At what shear strain between [010] and [001] does ZnCd2Te2Se (Imm2) reach a mean nearest-neighbour distance of 2.6524 Å, within 0.0010 Å? To find out, I run calculations with Stillinger-Weber in LAMMPS 22 Jul 2025. The setup allows runs at 0, +2.25, +4.5 and +6.75 %, with no settings in between or beyond these.

I start at +4.5 %, which gives 2.6381 Å.

That is too low. With one run it is not yet clear which way to go, so a second run is made at 0 %. It gives 2.6522 Å.

This lies within the tolerance of the target, so the search ends here.